## Search for the biaxial strain in the (10-10) plane that gives Zr2Hf3O10 (R-3m) a target minimum direct gap

The question is at which biaxial strain in the (10-10) plane the minimum direct gap of Zr2Hf3O10 (R-3m) reaches 3.50 eV, within 0.01 eV. Calculations with PBEsol in VASP 6.6.1 answer it. Runs are possible only at the following settings: 0, +1.5, +3 and +4.5 %.

At 0 %, the first run gives 3.64 eV. Run 1 used the outermost setting. The value was above the target. Settings past this end do not exist. The search therefore continues inward with +3 %. This run gives 3.53 eV. A linear estimate from the last two runs gives about +3.8 %. The closest setting available is +4.5 %. The run there gives 3.50 eV. This value is within the tolerance around the target of 3.50 eV. The search is complete after three runs.